**Screening crystals that contain tin by transverse speed of sound**

The task is to find, among 12 crystals that contain tin, one with a transverse speed of sound of 1.7 km/s within 0.1 km/s. Candidates are calculated one after another using MACE-MPA-0 in MACE 0.3.16. Earlier calculations have already provided the mean nearest-neighbour distance for all the candidates, which are listed here.

```
candidate          mean nearest-neighbour distance (Å)
ZnSnO2 (C2/m)                                    2.131
LiPdSn2 (Heusler)                                2.951
Si3Ge5Sn2C10 (C2)                                1.984
NiAuSn2 (P-31m)                                  2.690
SrTi2SnO6 (Fm-3m)                                2.136
Si5Sn (Imm2)                                     2.414
Cd2SnO4 (Imma)                                   2.142
La8SnPb5 (I-4)                                   3.293
ZnSnAs2 (I-42d)                                  2.533
SiSn3O8 (Immm)                                   1.918
PtSn3Te8 (P-3m1)                                 2.863
MgCdGeSnO6 (R3)                                  1.992
```

In earlier results for crystals that contain tin, crystals with a larger mean nearest-neighbour distance have usually had a lower transverse speed of sound. The search makes use of this trend.

The first candidate is SiSn3O8, whose transverse speed of sound comes out at 3.8 km/s. To bring the value down, we pick a crystal with a larger mean nearest-neighbour distance: NiAuSn2, at 2.690 Å. This gives 1.7 km/s. That is within the tolerance, so the search ends here after two runs.